For Ge5SnN8 (Pm), which biaxial strain in the (100) plane brings the density to 5.48 g/cm³, within 0.01 g/cm³? Each trial is an r2SCAN calculation in the unnamed code. The available settings are -1, -0.5, 0, +0.5 and +1 %. There are no runs at any other setting.

The first run is at 0 % and gives 5.42 g/cm³. The value so far is too low. Since stretching a crystal usually lowers its density, the next setting to try is -0.5 %, on the side that this points to. It gives 5.45 g/cm³.

A linear estimate from the last two runs gives about -1.00 %. The closest available setting is -1 %, and it gives 5.48 g/cm³. That is close enough to 5.48 g/cm³, within the tolerance, so the search ends after three runs.